For Sc7AlN8 (C2/m), the strain along [010] under uniaxial stress that gives a volume per atom of 11.26 Å³ within 0.01 Å³ is determined with MACE-MPA-0, using MACE. Only the settings 0, +0.5, +1 and +1.5 % are available for runs.

A first run is made at 0 % and gives 11.15 Å³.

The value obtained so far is too low. Since stretching a crystal usually gives it more volume, +0.5 % was run next, and 11.19 Å³ was obtained.

A straight line through the last two runs reaches the target at about +1.38 %. The nearest available setting, +1.5 %, gives 11.26 Å³.

The result is close enough to 11.26 Å³, so the search is ended. In total, three runs were made.

All runs are reported below in the sequence in which they were performed.

```
strain (%)  volume per atom (Å³)
0                          11.15
0.5                        11.19
1.5                        11.26
```